**Finding the pressure that gives WO3 (ReO3 type) the wanted mean nearest-neighbour distance**

The question is at which pressure the mean nearest-neighbour distance of WO3 (ReO3 type) reaches 1.887 Å, within 0.002 Å. We answer it with MS-B86bl calculations in VASP 6.6.1. We can only run the calculation at a fixed set of settings, namely 0, 5, 10 and 20 GPa.

At 5 GPa, the first calculation comes out at 1.900 Å.

The value so far is too high. We know that pressure usually brings the atoms closer together, so the next setting should lie on the side that corrects this. That points to 20 GPa, which gives 1.868 Å.

A straight line through the last two results hits the target at roughly 11.1 GPa. The nearest setting to that is 10 GPa, which gives 1.888 Å.

That is within the tolerance, so the search ends here, after three runs.

Putting it all together, this table shows each run in the sequence we did them.

```
pressure (GPa)  mean nearest-neighbour distance (Å)
5                                             1.900
20                                            1.868
10                                            1.888
```